## Mean nearest-neighbour distance of Al2GaN3 (P3m1) as a function of biaxial strain in the (0001) plane

The aim is to find the biaxial strain in the (0001) plane for which Al2GaN3 (P3m1) has a mean nearest-neighbour distance of 1.9119 Å, with a tolerance of 0.0005 Å. Each run is a calculation with PET-OMAD-S in UPET. Calculations are available only at the following settings: -0.5, 0, +0.5 and +1 %.

The search begins with a run at +0.5 %. The result is 1.9094 Å. Given that the value is too low and that stretching a crystal usually moves its atoms apart, the appropriate next setting is +1 %. It yields 1.9121 Å. With this result the target of 1.9119 Å is met, and the search ends.